Fermi velocity of Be2PtRu (P4/mmm) as a function of pressure

We want the pressure that brings the Fermi velocity of Be2PtRu (P4/mmm) to 5.06 ×10⁵ m/s. A deviation of up to 0.01 ×10⁵ m/s is accepted. The runs use PBEsol, in the unnamed code. Runs are only possible at 0, 2, 4, 6 and 8 GPa.

We start at 6 GPa. The result is 5.10 ×10⁵ m/s. The result lies above the target, and one run gives no direction. So we also run at 8 GPa, which gives 5.15 ×10⁵ m/s.

Fit a straight line to the last two points. It meets the target at about 4.4 GPa. So the next run is at 4 GPa, the nearest setting, and gives 5.05 ×10⁵ m/s. This is within the tolerance, so the search ends.